# Finding the strain along [110] under uniaxial stress that gives K2SnCl6 (Fm-3m) a chosen minimum direct gap

The aim here is to find the strain along [110] under uniaxial stress at which the minimum direct gap of K2SnCl6 (Fm-3m) comes to 2.33 eV, within 0.01 eV. Each step is a PBEsol+D3(BJ) calculation run in VASP. Structural relaxation was carried out earlier with PBEsol and not repeated for these calculations. Since calculations could be done at -2.25, -1.5, -0.75 and 0 % only, the question must be answered among these values.

The first run, at 0 %, gives 2.36 eV. Too high at the outermost setting: the remaining candidates all lie on one side. Moving to -1.5 %, we obtain 2.30 eV. From a straight line through the two latest points, the target should lie at roughly -0.75 %. A run at -0.75 %, the nearest setting to this, yields 2.33 eV. Since this is within the tolerance of the target value, the search is complete after three runs.